For HfPtSi (half-Heusler), the biaxial strain in the (111) plane is varied until the calculated volume per atom equals 18.75 Å³ within 0.03 Å³. All runs use rSCAN in VASP. Calculations are available only at the settings -1.5, -0.75, 0, +0.75 and +1.5 %.

Starting at 0 %, the calculation produces 18.57 Å³.

The value so far is too low. Since stretching a crystal usually gives it more volume, the next run used +0.75 %, which gave 18.74 Å³. Since this value is within the tolerance of the target value, no further runs are needed.